## Which of the films that contain selenium has the wanted ionisation energy

Out of 12 films that contain selenium, I wanted one whose ionisation energy came to 5.461 eV within 0.060 eV. I ran HSE06@PBE calculations in GPAW 26.7.0, one candidate after another. All structures had been relaxed with PBEsol first, and the calculations here were done on those.

The band gap of each candidate was already known from earlier calculations:

```json
[
  {"candidate": "In2SeS(100)", "crystal structure": "Pmn2_1", "film": "6.0 Å", "band gap (eV)": 1.3},
  {"candidate": "CdPbSe2(100)", "crystal structure": "Pmn2_1", "film": "4.0 Å", "band gap (eV)": 1.6},
  {"candidate": "ZnCd2Te2Se(11-20)", "crystal structure": "P3m1", "film": "4.4 Å", "band gap (eV)": 2.8},
  {"candidate": "MgCd2Se3(100)", "crystal structure": "I-4m2", "film": "6.4 Å", "band gap (eV)": 2.6},
  {"candidate": "Na2Li2TeSe(11-20)", "crystal structure": "R3m", "film": "9.4 Å", "band gap (eV)": 3.0},
  {"candidate": "Zn2HgSe3(100)", "crystal structure": "Imm2", "film": "8.2 Å", "band gap (eV)": 2.2},
  {"candidate": "Y3Al3Se2O7(11-20)", "crystal structure": "–", "film": "8 Å, Se at the surface", "band gap (eV)": 3.8},
  {"candidate": "Zn2TeSe(100)", "crystal structure": "Pmn2_1", "film": "4.1 Å", "band gap (eV)": 3.6},
  {"candidate": "Pb2SeS(11-20)", "crystal structure": "P3m1", "film": "10.1 Å", "band gap (eV)": 2.0},
  {"candidate": "Cd2TeSe(11-20)", "crystal structure": "P3m1", "film": "11.1 Å", "band gap (eV)": 2.0},
  {"candidate": "Ga2Se3(0001)", "crystal structure": "P6_122", "film": "6.4 Å", "band gap (eV)": 2.6},
  {"candidate": "Zn5Si5Se2C5S3(11-20)", "crystal structure": "–", "film": "8 Å, Se at the surface", "band gap (eV)": 1.7}
]
```

I relied on a trend seen in earlier results for films that contain selenium: a larger band gap mostly came with a higher ionisation energy.

1. I started with Y3Al3Se2O7(11-20), which gave 7.620 eV.
2. That was too high, so I took a crystal with a smaller band gap next: CdPbSe2(100), with a band gap of 1.6 eV. It gave 5.487 eV.

Since that was close enough to 5.461 eV, this crystal was the one sought.